## Search for the pressure that gives KLiSe (P4/nmm) a target mean nearest-neighbour distance

The question is at which pressure the mean nearest-neighbour distance of KLiSe (P4/nmm) reaches 2.83 Å, within 0.01 Å. Calculations with SCAN in VASP answer it. Runs are possible only at the following settings: 0, 1.5, 3 and 4.5 GPa.

A first run at 0 GPa gives 2.87 Å. The current value is too high. It is known that pressure usually brings the atoms closer together. The next setting is chosen on that basis. The run uses 3 GPa. It gives 2.79 Å. Drawing a straight line through the last two runs puts the target at about 1.5 GPa. The run is made at 1.5 GPa, as close as possible. It gives 2.83 Å. The tolerance is met. The search concludes with three runs in total.

Every run described above appears in the next table. The order matches the order of the calculations.

\begin{tabular}{lr}
\hline
pressure (GPa) & mean nearest-neighbour distance (Å) \\
\hline
0 & 2.87 \\
3 & 2.79 \\
1.5 & 2.83 \\
\hline
\end{tabular}